**Setting the minimum direct gap of WMoS4 (single layer) by biaxial strain in its plane**

This search finds the biaxial strain in its plane that gives WMoS4 (single layer) a minimum direct gap of 1.66 eV, within 0.01 eV. Each run is an RPBE calculation in PySCF. The crystal structures were relaxed beforehand with PBE. No setting other than -1.5, -0.75, 0, +0.75 and +1.5 % can be run.

The first run, at 0 %, gives 1.75 eV. Above the target, and with one run the way to go is unclear. The run at −1.5 % gives 1.87 eV.

The change went the wrong way, so the next run is at +1.5 %, on the opposite side, yielding 1.59 eV. A straight line through the two latest results meets the target near +0.75 %, so the next run uses +0.75 % and gives 1.67 eV. This matches the target within the tolerance. The search ends here, after four runs.